**Search over share of Si replaced by Ge for a specified formation energy of Si3N4 (P6_3/m)**

The aim is to establish, by MACE-MPA-0 calculations in MACE 0.3.16, the share of Si replaced by Ge at which the formation energy of Si3N4 (P6_3/m) equals -0.276 eV/atom to within 0.050 eV/atom. For this study, calculations are possible at 0, 16.7, 66.7, 83.3 and 100 % and at no other setting.

The first run, at 16.7 %, gives -0.984 eV/atom. Too low, and the direction is not yet known, so a second point was taken at 0 %, giving -1.169 eV/atom. A straight line through the last two runs suggests 81 %. The nearest setting that can be used is 83.3 %, giving -0.281 eV/atom. That is close enough to the target, and the search stops at this point.